### The maximum zone-centre phonon frequency without LO shift of crystals of space group C2: locating a match

Which of 9 crystals of space group C2 has a maximum zone-centre phonon frequency without LO shift of 311.4 cm⁻¹, within 20.0 cm⁻¹? We calculate the maximum zone-centre phonon frequency without LO shift one candidate at a time with SevenNet-0+D3(BJ) in SevenNet 0.13.0. Earlier calculations give the mean nearest-neighbour distance of each candidate, as the following table lists.

<table>
<tr><th>candidate</th><th>mean nearest-neighbour distance (Å)</th></tr>
<tr><td>CsLiMn3O6</td><td>2.03</td></tr>
<tr><td>Cs2GePbO4</td><td>2.18</td></tr>
<tr><td>RbLiMn3O6</td><td>2.02</td></tr>
<tr><td>SnSiO4</td><td>1.70</td></tr>
<tr><td>K2GePbO4</td><td>2.08</td></tr>
<tr><td>LuScSi2O7</td><td>1.73</td></tr>
<tr><td>KLiMn3O6</td><td>2.02</td></tr>
<tr><td>Ge3CO8</td><td>1.61</td></tr>
<tr><td>Al3Ga4As7</td><td>2.45</td></tr>
</table>

To choose candidates, we use a trend from earlier results: among crystals of space group C2, a larger mean nearest-neighbour distance mostly comes with a lower maximum zone-centre phonon frequency without LO shift. First we compute SnSiO4 and find a maximum zone-centre phonon frequency without LO shift of 1127.4 cm⁻¹. Too high, so we turn to a larger mean nearest-neighbour distance and pick Cs2GePbO4 (2.18 Å). The result is 645.1 cm⁻¹. Since the value is too high, we choose Al3Ga4As7, with a larger mean nearest-neighbour distance of 2.45 Å, and obtain 321.3 cm⁻¹. The result satisfies the target 311.4 cm⁻¹, so the search ends here. It takes three runs.